The aim here is to find the biaxial strain in the (0001) plane at which the band gap of Ba2TaBiO6 (R-3) reaches 2.653 eV, to within 0.003 eV. This was done with calculations using PBE in ABINIT 10.8.3. It should be said that runs could only be carried out at -3, -2, -1 and 0 %, and no intermediate settings were considered.

The first run, at −1 %, gives 2.644 eV. This is too low, and one run does not show which way to go, so a second run was made at 0 %. It gives 2.652 eV. This is within the tolerance, so the search ended here.